At which strain along [010] under uniaxial stress does KLiTa2O6 (Pmm2) reach a band gap of 2.248 eV, within 0.009 eV? I worked this out with PBE calculations in CP2K. Runs are possible at -1.6, -0.8, 0, +0.8 and +1.6 % and at no setting in between.

First I tried 0 % and got 2.144 eV.

It came out too low. To find out which way to go, I ran −0.8 % as well and got 2.191 eV.

Drawing a straight line through the last two results puts the target near −1.77 %, so I went to the closest setting, −1.6 %, and got 2.242 eV.

With that, the target of 2.248 eV is met within the tolerance, and the search is done.